Of 10 crystals of three elements, the one whose band gap equals 3.2 eV to within 0.1 eV is to be identified. Calculations are done singly, with revM06 using VASP. The geometries were not relaxed in these calculations but taken from an earlier relaxation with r2SCAN.

The mean atomic mass is already known for every candidate and is listed below.

```
candidate     structure  mean atomic mass (u)
NbRhPb     half-Heusler                 134.3
GaAlAs2             R3m                  61.6
NbRhSn     half-Heusler                 104.8
In2SnTe           I-42d                 119.0
NbRhGe     half-Heusler                  89.5
GaAlAs2           P-4m2                  61.6
GaSnBr5            Immm                  84.0
ReTeS             F-43m                 115.3
Sc2SnTe           I-42d                  84.1
NbRhSi     half-Heusler                  74.6
```

Earlier results for crystals of three elements show that those with a higher mean atomic mass mostly have a smaller band gap. This trend guides the choice of candidates here.

The first calculation, for NbRhSn, yielded 2.8 eV. The result falls short of the target. The next candidate is therefore NbRhGe, whose mean atomic mass is lower at 89.5 u. Its result was 2.9 eV. The value lies below the target. The next calculation was for NbRhSi, which has a lower mean atomic mass (74.6 u), and the result was 2.7 eV. The rule of thumb did not hold for NbRhSi, whose result lies further from the target. The mean atomic mass alone is not decisive, so the search proceeds. As the value is too low, the search moved to a lower mean atomic mass, choosing GaAlAs2 (R3m) (61.6 u). The calculation gave 3.2 eV. The result matches the target of 3.2 eV, so this is the crystal that was looked for. The search took four runs.